The aim was to find which of 13 crystals that contain sulfur had a minimum direct gap of 4.05 eV, within 0.04 eV. The minimum direct gap was calculated with LAK in VASP 6.6.1 for one candidate at a time. The calculations used structures that had previously been relaxed with PBE.

The mean atomic mass of each candidate was already known and is listed in the following table.

```
candidate,structure,mean atomic mass (u)
Sn2Pb4TeSeS4,Amm2,116.8
GaAgSeS,I2_12_12_1,72.2
Zn2Pb2TeS3,P3m1,96.1
Cd5Hg3SeS7,R3m,91.7
Y2GeS4,I-4m2,54.1
Cd5Te2SeS2,I-4m2,96.0
Pb4Te2SeS,P2/m,149.4
Mg2SO,P4/mmm,24.2
Zn3Cd5S8,Cm,63.4
Li2TaNbS6,R3,48.0
MgZn3HgS5,R3m,58.1
Zn4Te2SeS,R3m,78.5
Mg3Cd3Se5S,P3m1,69.8
```

Earlier results for crystals that contain sulfur showed that those with a higher mean atomic mass mostly had a smaller minimum direct gap, and this guided the choice of candidates.

GaAgSeS was calculated first, and its minimum direct gap was found to be 1.36 eV.

The value lay below the target, so the search moved to a lower mean atomic mass. For Li2TaNbS6, with 48.0 u, the calculation gave 1.26 eV.

Against the expected tendency, Li2TaNbS6 gave a value further from the target, so the mean atomic mass could not account for everything. As the value fell short of the target, the next candidate was Mg2SO, whose mean atomic mass was lower at 24.2 u. The result was 4.04 eV.

With this result the search was complete, as the crystal met the target.